At which biaxial strain in the (001) plane does the minimum direct gap of Al2Os (I4/mmm) reach 1.203 eV, within 0.010 eV? We answer this with PBE+SOC calculations in FLEUR. The atomic positions and cells had been relaxed with PBE before these runs. The available settings are -1.6, -0.8, 0, +0.8 and +1.6 %. Runs at any other setting are not possible.

At 0 %, the first run gives 1.145 eV. The result is too low, and one run cannot tell us which way to move. At +0.8 % we get 1.087 eV. We draw a straight line through the last two results. It meets the target near −0.80 %. We run at −0.8 %, the closest setting, and get 1.202 eV. The result lies within the tolerance of the target value. We stop.